Problem: which of 8 crystals of three elements has a longitudinal speed of sound of 3.482 km/s, within 0.100 km/s? The longitudinal speed of sound is calculated for one candidate at a time with PET-MAD-S 1.6 in UPET. We start from the mean atomic mass, which is known for all candidates:

| candidate | structure | mean atomic mass (u) |
|---|---|---|
| TaNbC | P31m | 95 |
| MgZnSe2 | P-6m2 | 62 |
| Al2GaP3 | Imm2 | 36 |
| Mo2Si3C5 | Imm2 | 34 |
| NaAuTe | P6_3/mmc | 116 |
| ScAlP2 | P-4m2 | 33 |
| ZrNbN2 | P4/mmm | 53 |
| TaW2N3 | R32 | 98 |

For crystals of three elements, a higher mean atomic mass mostly goes with a lower longitudinal speed of sound, as earlier results show. We use this to choose.

To start, we take ScAlP2, which gives 6.422 km/s. To bring the value down, TaNbC is calculated (mean atomic mass 95 u, higher): 5.781 km/s. Too high, then. Next is NaAuTe, whose mean atomic mass of 116 u is higher, and it yields 2.641 km/s. Too low, then. Next is TaW2N3, whose mean atomic mass of 98 u is lower, and it yields 5.677 km/s. In this exercise the search finds no crystal. The results so far, read with the guiding rule, narrow the mean atomic mass of the wanted crystal to the range from 98 u to 116 u. No untried candidate has a value in that range. The best result, 2.641 km/s, belongs to NaAuTe.